# Finding the share of Hf replaced by Zr that gives Ba2CaHf3O9 (Amm2) a chosen volume per atom

For Ba2CaHf3O9 (Amm2), we look for the share of Hf replaced by Zr that gives a volume per atom of 14.17 Å³, to within 0.02 Å³. Each run is a PBEsol calculation in SIESTA 5.4.2. The choice is restricted to 0, 33.3, 66.7 and 100 %, since these are the only settings at which a run can be made.

Starting at 0 %, we find 14.07 Å³. An extreme setting was used first, and it produced a value below what we want. The search can only go one way from there. The next run, with 33.3 %, gives 14.17 Å³. That is close enough to the target of 14.17 Å³, so we stop.